Question: at which biaxial strain in its plane does the maximum zone-centre phonon frequency without LO shift of NiO (single layer) reach 453.3 cm⁻¹, within 7.0 cm⁻¹? Answered by calculations with PET-OMat-S in UPET. The admissible settings are -2, -1, 0, +1 and +2 %, and no others.

First run, at 0 %: 519.3 cm⁻¹. The result exceeds the target. To find the direction, a second run is made at +2 %, giving 451.9 cm⁻¹. The target is 453.3 cm⁻¹, and this result is within the tolerance. Total: two runs. For exactly 453.3 cm⁻¹, interpolation between runs points to about +1.96 %.